## Crystals of space group R3m: selection by minimum direct gap

Objective: a minimum direct gap of 0.92 eV ± 0.10 eV among 12 crystals of space group R3m. Method: r2SCAN in VASP, one candidate per run. Prior to these calculations, all structures had been relaxed with PBEsol.

Values of mean atomic mass, available for all candidates, are given in the following table.

```
candidate,mean atomic mass (u)
MgScGaO4,29.0
InBAsP,57.9
K2BrClO6,29.0
ScAlIn2N4,44.7
GeS,52.3
TlBiTeSe,155.0
NaBiTe2,121.8
ScAl2InN4,33.7
Ge2TeSe,88.0
Al3In2As5,68.5
MgCdS2,50.2
Zn4HgSe2S3,71.6
```

Earlier results for crystals of space group R3m show that those with a higher mean atomic mass mostly have a smaller minimum direct gap. This guides the choice of candidates.

1. The search begins with ScAlIn2N4, for which the result is 2.18 eV.
2. The result is too high. Zn4HgSe2S3, with a higher mean atomic mass (71.6 u), follows and gives 0.71 eV.
3. By a linear estimate the target corresponds to a mean atomic mass of about 67.8 u. The nearest remaining candidate, Al3In2As5 (68.5 u), gives 1.10 eV.

Search closed without a match. From the results so far and the rule guiding the search, the wanted crystal should have a mean atomic mass between 68.5 u and 71.6 u, yet none of the untried candidates falls in that range. The closest result was that of Al3In2As5, at 1.10 eV.